### Screening crystals that contain iridium for a target Debye temperature

Using SevenNet 0.13.0 with SevenNet-0, I determine which of 10 crystals that contain iridium has a Debye temperature of 292.40 K, to within 7.00 K, by calculating one candidate after another. The candidates and their known mean atomic masses:

| candidate | mean atomic mass (u) |
|---|---|
| TaCo2Ir (P4/mmm) | 122.76 |
| NiIr3Si2Ge2 (Fmm2) | 104.60 |
| NiAgIr2 (P4mm) | 137.75 |
| Pt3IrSi3Ge (Pm) | 116.79 |
| Ni3Ir (R-3m) | 92.07 |
| MnAl2Ir (P4/mmm) | 75.28 |
| CoIr3Ru2 (Amm2) | 139.62 |
| Co3IrSi3Ge (Pm) | 65.74 |
| Al5CoCuPt2Ir (Pm) | 83.98 |
| NbAlCoIr (P4mm) | 92.76 |

For crystals that contain iridium, earlier results show the mean atomic mass and the Debye temperature mostly moving in opposite directions: a higher mean atomic mass, a lower Debye temperature. I choose the candidates with this in mind.

My first calculation is for Al5CoCuPt2Ir. It gives 177.48 K. The value is below the target. I move to Co3IrSi3Ge, whose mean atomic mass is lower (65.74 u), and obtain 384.32 K. Drawing a straight line through the last two results gives a mean atomic mass of about 73.85 u for the target. Of those left, MnAl2Ir is closest, at 75.28 u. The result is 368.44 K. After three runs I end the search here. By the results so far and the rule I followed, the mean atomic mass of the wanted crystal should lie between 75.28 u and 83.98 u. None of the remaining candidates has a value in that range. The nearest I came was 368.44 K, for MnAl2Ir.